### Finding the pressure that gives CuSe (P6_3/mmc) a chosen mean nearest-neighbour distance

At which pressure does the mean nearest-neighbour distance of CuSe (P6_3/mmc) reach 2.3446 Å, within 0.0040 Å? We answer this with calculations using PBEsol in VASP 6.6.1. The calculations can be done only at 0, 2.5, 5 and 10 GPa.

We start at 5 GPa. The result is 2.3052 Å. So far the result is too low. Since pressure usually brings the atoms closer together, we move to 2.5 GPa. The result is 2.3247 Å.

Draw a straight line through the last two results. It meets the target near −0.1 GPa. The closest setting we can use is 0 GPa, which gives 2.3472 Å. The result agrees with 2.3446 Å within the tolerance. The search ends after three runs.